The goal is a volume per atom of 20.970 Å³ for Si (C2/m), within 0.040 Å³. The setting varied is the biaxial strain in the (001) plane. Calculations use r2SCAN in the unnamed plane-wave code. Calculations are restricted to the settings -0.8, 0, +0.8 and +1.6 %.

At +1.6 %, the first run gives 21.424 Å³. The current value is too high. It is known that stretching a crystal usually gives it more volume. The search therefore moves to 0 %, which gives 20.953 Å³. The result matches the target of 20.970 Å³ within the tolerance. No further runs are needed. An interpolation between the runs puts the exact value of 20.970 Å³ at about +0.058 %.